## Determination of the pressure required for a target lattice parameter a in Al7GaN8 (Cm)

For Al7GaN8 (Cm), the pressure required to bring the lattice parameter a to 11.25 Å, within 0.01 Å, was established by a series of PBEsol calculations with VASP. Only the settings 0, 2.5, 5 and 7.5 GPa could be sampled in the calculations.

The search was started at 0 GPa, where 11.39 Å was found. The value obtained so far was too high. Since pressure usually shortens the lattice parameters, the search moved to 2.5 GPa, which gave 11.34 Å.

From a straight line through the two most recent points, the target is expected at about 7.0 GPa. The run at 7.5 GPa, the nearest available setting, yielded 11.25 Å. This result agrees with the target within the tolerance, so that no further runs were required.